The biaxial strain in the (100) plane at which HfMn3Fe3SiGe5 (P2) reaches the strain normal to the plane I was after

Using MACE-MPA-0 in MACE 0.3.16, I looked for the biaxial strain in the (100) plane at which the strain normal to the plane of HfMn3Fe3SiGe5 (P2) equals 0.99 % to within 0.09 %. I could only run the calculations at -1.6, -0.8, +0.8 and +1.6 %, so the answer has to come from those settings.

My first run, at +1.6 %, gives −0.90 %.

So far the value was too low. It is well established that a crystal that is stretched in a plane usually gets thinner across it, so the next setting to try was +0.8 %, and it gave −0.46 %.

By a straight line through the last two points, the target should lie around −1.84 %. At −1.6 %, the nearest setting, the result is 0.99 %.

This is within the tolerance, so the search is over.